At what share of Cd replaced by Mg does the lattice parameter a of CdO (zinc blende) come to 5.0740 Å, within 0.0200 Å? This is answered by calculations with PBEsol, carried out in SIESTA 5.4.2. The settings covered by the runs are 0, 25, 50, 75 and 100 %. No other settings can be checked with this data.

The search starts at 50 %, where the result is 4.8258 Å. The result lies below the target. To learn which way to go, a second run is made at 0 %, giving 5.0616 Å. This meets the target of 5.0740 Å within the tolerance. The search took two runs in total.